This section determines, by WC calculations in FLEUR MaX-R8.1, the biaxial strain in its plane that brings the effective electron mass of W2TeSe3 (single layer) to 0.39 mₑ within 0.01 mₑ. All calculations use structures previously relaxed with PBE. Runs can be performed at 0, +0.8, +1.6 and +3.2 %, and at no other setting.

The first run, at 0 %, gives 0.42 mₑ.

With +0.8 %, the next run gives 0.35 mₑ. This setting was chosen because the first run, made at the outermost available setting, gave a value above the target, which leaves settings on one side only. Settings 0 % and +0.8 % are adjacent, and the target 0.39 mₑ falls between their results. Neither lies within the tolerance. Closest setting: 0 %, with 0.42 mₑ. Estimated setting for the target, by linear interpolation: about +0.34 %.